**Finding the pressure that gives TiWO5 (Pm) a chosen mean nearest-neighbour distance**

Which pressure gives TiWO5 (Pm) a mean nearest-neighbour distance of 1.8983 Å? The tolerance is 0.0007 Å. Runs with MACE-MPA-0 in MACE settle this. Each run must use one of the settings 0, 2.5, 5 and 7.5 GPa.

At 5 GPa the result is 1.8883 Å. The result up to now is too low. The relevant fact is that pressure usually brings the atoms closer together. This points toward 2.5 GPa. At 2.5 GPa the value is 1.8930 Å. Drawing a straight line through the last two results gives about -0.3 GPa. The closest setting available is 0 GPa. It yields 1.8982 Å. This lies within the tolerance, and the search ends.